Pressure as a handle on the band gap of YGe2SbTe5 (P3m1)

Here's a search for the pressure at which YGe2SbTe5 (P3m1) has a band gap of 0.464 eV (tolerance 0.009 eV). All runs are rev-vdW-DF2, done in VASP 6.6.1. Runs are limited to 0, 1, 2 and 4 GPa, and no other settings are available.

The first run, at 0 GPa, gives 0.497 eV. That first value was too high, and because it came from the setting at the edge of the range, there's just one direction left to try. 2 GPa came next and gave 0.429 eV. From the last two runs, a linear estimate gives about 1.0 GPa. The next run is at 1 GPa, the closest setting available, and it gives 0.466 eV. This one is inside the tolerance, which ends the search.